The goal is an elastic constant C12 of 130 GPa, within 4 GPa. The candidates are 13 crystals of space group Fd-3m. We compute them one by one using MACE-MPA-0 in MACE. From earlier calculations, we already know the formation energy of each candidate. Here they are.

\begin{tabular}{lr}
\hline
candidate & formation energy (eV/atom) \\
\hline
Sn2As2O7 & -1.2589 \\
Co3Se4 & -0.2860 \\
Cd2Sb2O7 & -1.5131 \\
Si3Sb4 & 0.3200 \\
Lu2Si2O7 & -3.3122 \\
Hg2Ir2O7 & -0.7608 \\
Hf3N4 & -1.6997 \\
In3Te4 & -0.2979 \\
Lu2Sn2O7 & -2.7572 \\
Zr3N4 & -1.4901 \\
Lu2Zr2O7 & -3.5731 \\
RbOs2Se6 & -0.1151 \\
NaTa2O6 & -2.5919 \\
\hline
\end{tabular}

Here is a rule of thumb for crystals of space group Fd-3m. When the formation energy is higher, the elastic constant C12 is mostly lower. Earlier results support this, and we use it to choose.

We start with Hf3N4. The result is 161 GPa. The result is too high, so the next formation energy should be higher. Hg2Ir2O7 has -0.7608 eV/atom. It gives 127 GPa. This meets 130 GPa within the tolerance. So the search has found its crystal.